# Searching among crystals of space group P4mm for a wanted formation energy

Which of 12 crystals of space group P4mm has a formation energy of -0.72 eV/atom, within 0.10 eV/atom? To find out, I calculated the formation energy for one candidate at a time. I used PET-MAD-S 1.6+D3(BJ) in UPET 0.3.1.

The table below lists the volume per atom of each candidate. These values come from earlier calculations.

<table>
<tr><th>candidate</th><th>volume per atom (Å³)</th></tr>
<tr><td>Ca2CdSnCl8</td><td>27.153</td></tr>
<tr><td>Ba2SnPbH8</td><td>15.333</td></tr>
<tr><td>Ca2CdSnF8</td><td>14.242</td></tr>
<tr><td>CsNa2CuTe2</td><td>35.541</td></tr>
<tr><td>CsNa2CuS2</td><td>27.350</td></tr>
<tr><td>Ba2SnPbCl8</td><td>28.198</td></tr>
<tr><td>Ca2H2BrCl</td><td>17.862</td></tr>
<tr><td>Ca2SnPbF8</td><td>14.932</td></tr>
<tr><td>Ba2SnPbF8</td><td>17.167</td></tr>
<tr><td>SrCa2SnF8</td><td>14.772</td></tr>
<tr><td>CsNa2CuSe2</td><td>30.043</td></tr>
<tr><td>Sr2SnPbF8</td><td>15.791</td></tr>
</table>

Among crystals of space group P4mm, a larger volume per atom mostly goes with a higher formation energy. This is known from earlier results. It helps us choose the next candidate.

The first candidate is Sr2SnPbF8. Its formation energy comes out as -3.35 eV/atom. This result is too low. So the next candidate should have a larger volume per atom. I chose CsNa2CuSe2, with a volume per atom of 30.043 Å³. It gives -0.70 eV/atom. The target of -0.72 eV/atom is met within the tolerance. The search over crystals took two runs.